For AlB2PN2 (I-4m2), the minimum direct gap should reach 2.073 eV, within 0.010 eV. The task is to find the biaxial strain in the (001) plane at which this happens. Each run is an HSE06@PBE calculation in GPAW. The structures used here come from an earlier relaxation with PBEsol. The set of possible settings is -2.4, -1.2, 0, +1.2 and +2.4 %, and no others can be run.

I started at 0 %. This gives 2.170 eV.

This is too high. One result is not enough to tell which way to change the setting. I therefore tried −1.2 %, which gives 2.122 eV.

A linear estimate from the last two runs puts the target near −2.4 %. The closest setting I can use is −2.4 %. The result there is 2.070 eV.

This is within the tolerance. The search is complete.

The following table gives each run in the order of calculation.

\begin{tabular}{lr}
\hline
strain (\%) & minimum direct gap (eV) \\
\hline
0 & 2.170 \\
-1.2 & 2.122 \\
-2.4 & 2.070 \\
\hline
\end{tabular}